# Which share of Si replaced by Ge puts the mean nearest-neighbour distance of Mg2Si (antifluorite) where we want it

We want the share of Si replaced by Ge at which Mg2Si (antifluorite) has a mean nearest-neighbour distance of 2.7402 Å, give or take 0.0007 Å. The runs below use PBEsol in VASP. The choice is limited to 0, 25, 50, 75 and 100 %, so any answer has to be one of those.

The run at 75 % is the starting point, and it yields 2.7460 Å.

Too high, but a single run doesn't show the trend. A second run at 50 % gives 2.7427 Å.

A linear estimate from the last two runs says about 31 %. So the next run is at 25 %, the nearest available, giving 2.7404 Å.

That is within the tolerance, so the search stops here.